I want to know at which biaxial strain in the (0001) plane the mean nearest-neighbour distance of Pb2Bi2Se5 (P-3m1) reaches 3.0034 Å, within 0.0020 Å. I answer this with rev-vdW-DF2 calculations in VASP. The available runs cover -2, -1, 0, +1 and +2 % and nothing in between.

My first calculation is at +1 %. It gives 2.9932 Å.

At this point the value was too low, and it is known that stretching a crystal usually moves its atoms apart. Following that, I tried +2 %, which gave 3.0023 Å. This lies close enough to the target of 3.0034 Å, and I stopped after two runs.